This search goes through 14 crystals of space group P6_3/mmc looking for a maximum zone-centre phonon frequency without LO shift of 368.7 cm⁻¹ within 30.0 cm⁻¹. The maximum zone-centre phonon frequency without LO shift of each candidate comes from a separate r2SCAN calculation in GPAW 26.7.0. Earlier calculations give the mean nearest-neighbour distance of all candidates, collected in the following table.

```
candidate  mean nearest-neighbour distance (Å)
CaCuSb                                   2.803
KLiTe2                                   3.034
BaHCl                                    2.812
BaIn2P2                                  2.770
SrIn2As2                                 2.804
Ir2Si                                    2.511
NaNbS2                                   2.582
SrIn2P2                                  2.724
Sn                                       2.833
CaAuAs                                   2.783
KZnP                                     2.708
MoB2                                     1.946
ScAl3C3                                  2.064
NaAuTe                                   2.940
```

In earlier results for crystals of space group P6_3/mmc, the maximum zone-centre phonon frequency without LO shift was mostly lower where the mean nearest-neighbour distance was larger. We use that to pick the next candidate.

The first candidate is NaAuTe, and its maximum zone-centre phonon frequency without LO shift comes out at 128.9 cm⁻¹. That is too low, so we move to a crystal with a smaller mean nearest-neighbour distance: KZnP, at 2.708 Å. It gives 330.9 cm⁻¹. Since we fell short, the next choice is Ir2Si, with a smaller mean nearest-neighbour distance of 2.511 Å. Its result is 357.6 cm⁻¹. That matches 368.7 cm⁻¹ within the tolerance, so this crystal is the one, found after three runs.